**Determination of the biaxial strain in the (0001) plane at which Ni4Si3Ge (R3) attains a specified mean nearest-neighbour distance**

Calculations with PBE in VASP 6.6.1 are carried out at several values of the biaxial strain in the (0001) plane until the mean nearest-neighbour distance of Ni4Si3Ge (R3) lies within 0.002 Å of 2.376 Å. The settings open to calculation are restricted to -3.6, -2.4, -1.2 and 0 %.

The initial run is made at 0 % and gives 2.385 Å. It is known that stretching a crystal usually moves its atoms apart. With the current value too high, the appropriate next setting is therefore -2.4 %, giving 2.360 Å. A linear estimate from the last two results places the target near -0.9 %. The closest setting that can be used is -1.2 %, which yields 2.375 Å. This falls within the tolerance of the target, so the search ends.